# Screening crystals of space group F-43m by formation energy

Target: formation energy of −2.5208 eV/atom ± 0.0900 eV/atom among 12 crystals of space group F-43m. Candidates are calculated one by one with PBE in VASP.

The candidates and their mean nearest-neighbour distances, as found in earlier calculations, are as follows.

<table>
<tr><th>candidate</th><th>mean nearest-neighbour distance (Å)</th></tr>
<tr><td>SrLaAgTeO6</td><td>2.1751</td></tr>
<tr><td>TiTaAlMo</td><td>2.7761</td></tr>
<tr><td>ZrNbFe4</td><td>2.5804</td></tr>
<tr><td>ZnFeCo4S8</td><td>2.2641</td></tr>
<tr><td>Zr5SnN8</td><td>2.1421</td></tr>
<tr><td>GaMo4Se8</td><td>2.4652</td></tr>
<tr><td>RbNaTa4O12</td><td>2.1304</td></tr>
<tr><td>Li4FeF7</td><td>1.8605</td></tr>
<tr><td>SrSeO4</td><td>1.9125</td></tr>
<tr><td>YFeNi4Se8</td><td>2.4716</td></tr>
<tr><td>BaSrMgReO6</td><td>2.1426</td></tr>
<tr><td>NaLiV4O8</td><td>1.9831</td></tr>
</table>

Earlier results for crystals of space group F-43m show that those with a larger mean nearest-neighbour distance mostly have a higher formation energy. This guides the choice of the next candidate.

1. Run 1, TiTaAlMo: −0.2227 eV/atom.
2. Too high, so a crystal with a smaller mean nearest-neighbour distance is next: RbNaTa4O12 (mean nearest-neighbour distance 2.1304 Å). It gives −2.4591 eV/atom.

That is within the tolerance around the target of −2.5208 eV/atom, so this crystal is the answer. The search took two runs.